# NiTeSe (P3m1): search over strain along [0001] under uniaxial stress for a target Fermi velocity

The question was at which strain along [0001] under uniaxial stress the Fermi velocity of NiTeSe (P3m1) came to 5.58 ×10⁵ m/s, within 0.01 ×10⁵ m/s. This was answered by PBEsol calculations in VASP 6.6.1. We could run the calculations at -1, 0, +1 and +2 %, and at no other settings.

Run 1 was made at +1 % and gave 5.49 ×10⁵ m/s. Since the value was too low and one run gave no direction, the next run was placed at -1 %. Result: 5.58 ×10⁵ m/s. That met the target within the tolerance. The search was closed after two runs.